# Finding a crystal with a set Young's modulus among crystals of space group P4/mmm

The question was which of 13 crystals of space group P4/mmm has a Young's modulus of 220.47 GPa, within 10.00 GPa. We calculated the Young's modulus for one candidate at a time with PET-OMAD-S in UPET. Each candidate's mean nearest-neighbour distance had been calculated earlier. These values are given below.

\begin{tabular}{lr}
\hline
candidate & mean nearest-neighbour distance (Å) \\
\hline
Al2NiOs & 2.54 \\
Mg2GePBr3 & 2.70 \\
Ba4BiSb & 3.56 \\
ScGaN2 & 2.18 \\
ScInN2 & 2.28 \\
TiMoCN & 2.12 \\
ZrTiGe2 & 2.64 \\
WSO2 & 2.01 \\
TaMo3 & 2.73 \\
LiMgPt6 & 2.71 \\
CdSnTeSe & 2.92 \\
ScAlN2 & 2.14 \\
Li2MgSb & 2.99 \\
\hline
\end{tabular}

For crystals of space group P4/mmm, earlier results indicated that the Young's modulus is mostly lower where the mean nearest-neighbour distance is larger. The choice was guided by this.

First calculated was Al2NiOs, with a Young's modulus of 278.65 GPa. Since the result was too high, we chose TaMo3, with a larger mean nearest-neighbour distance (2.73 Å). Its result was 225.47 GPa. The result was within the tolerance, and the search ended with this crystal.